At which pressure does the minimum optical phonon frequency of Sr2TiO4 (I4/mmm) come to 108.63 cm⁻¹, to within 0.70 cm⁻¹? Calculations with rigid-ion Morse in LAMMPS are used to find out. Calculations are available only at the following settings: 0, 5, 10 and 15 GPa.

The search starts at 15 GPa, with a result of 123.01 cm⁻¹. The first run used a setting at one end of the range, and its result was too high. Only settings on one side of it remain, so 10 GPa is run next. It gives 119.31 cm⁻¹. A linear estimate from the last two points puts the target near −4.4 GPa. The run at 0 GPa, the closest available setting, gives 108.36 cm⁻¹. The result is within the tolerance, so no further runs are needed. Total: three runs.